Dependence of the minimum direct gap of WO3 (P6/mmm) on shear strain between [11-20] and [1-100]

For WO3 (P6/mmm), the shear strain between [11-20] and [1-100] is sought that gives a minimum direct gap of 2.84 eV to within 0.01 eV. Each setting is evaluated with HSE06@PBE in GPAW 26.7.0. The geometries come from an earlier relaxation with PBE. Calculations are available only at 0, +1.5, +3 and +4.5 %, so the question can be answered only for these settings.

For the first run, at +1.5 %, the value obtained is 2.88 eV. A second run at +3 % serves to find the direction, as the first value is too high. This run yields 2.84 eV. With this value inside the tolerance, no further runs are needed.